Finding a crystal with the wanted formation energy among crystals that contain scandium

We have 11 crystals that contain scandium and want the one whose formation energy is -1.9218 eV/atom, give or take 0.1000 eV/atom. Using r2SCAN in VASP 6.6.1, we compute the formation energy candidate by candidate. The mean atomic mass is already known for every candidate, as listed below.

| candidate | structure | mean atomic mass (u) |
|---|---|---|
| ScAlGaN3 | P3m1 | 30.6 |
| Y2Sc3AlN6 | Cm | 35.3 |
| ScZrGa2Ge2 | Amm2 | 70.1 |
| YSc2TiO6 | R32 | 32.3 |
| Sc2PbB2Se7 | R32 | 72.6 |
| Li2ScSbS4 | C2/m | 38.6 |
| Sc5Al2Sb7 | C2/m | 80.8 |
| Sc2InN3 | C2/m | 41.1 |
| ScInN2 | R-3m | 46.9 |
| LaLu5Sc2O12 | Cm | 64.8 |
| Sc3Ga2InN6 | C2 | 39.4 |

Among crystals that contain scandium, a higher mean atomic mass mostly goes with a higher formation energy, according to earlier results. That helps us pick the next candidate.

First up is YSc2TiO6, with a formation energy of -3.4666 eV/atom.

The value is too low. Going to a higher mean atomic mass, the next candidate is ScInN2 at 46.9 u, giving -1.0555 eV/atom.

Drawing a straight line through the two latest results, we expect the target near a mean atomic mass of 41.7 u. We take Sc2InN3 (41.1 u) and get -1.4273 eV/atom.

By a linear estimate, the target should sit at a mean atomic mass near 33.4 u. So we try Y2Sc3AlN6, whose mean atomic mass of 35.3 u is closest, and obtain -1.8626 eV/atom.

So this is the crystal we wanted, and the search ends here.